# Finding the biaxial strain in the (010) plane at which Si3Ge3N8 (C2) reaches a set minimum direct gap

Target: a minimum direct gap of 2.888 eV, within 0.020 eV, for Si3Ge3N8 (C2). Setting varied: biaxial strain in the (010) plane. Method: LDA in CP2K. The geometries used here were relaxed with PBE in an earlier step. Calculations are available only at -1, 0, +1 and +2 %.

A first calculation at +1 % returns 2.784 eV. One run cannot show the direction for a value below the target. A run at +2 % is added and gives 2.657 eV. By a linear estimate the target lies at about +0.2 %. The run at 0 %, the nearest setting, gives 2.890 eV. That result meets the target of 2.888 eV within the tolerance. The search stops after three runs.